## Finding the biaxial strain in the (0001) plane at which Al2O3 (R-3c) reaches a target strain normal to the plane

At what biaxial strain in the (0001) plane is the strain normal to the plane of Al2O3 (R-3c) equal to 1.80 %, within 0.20 %? We answer with rigid-ion Morse runs in LAMMPS. The search is restricted to -3, -1.5, +1.5 and +3 %, since no other settings can be run.

Run 1, at +3 %, gives −1.76 %.

With the value too low and given that a crystal that is stretched in a plane usually gets thinner across it, the search moves to +1.5 %. Result: −0.89 %.

The last two runs, joined by a straight line, meet the target at about −3.1 %. At −3 %, the nearest setting, the result is 1.81 %.

This lies within the tolerance, so the search ends after three runs.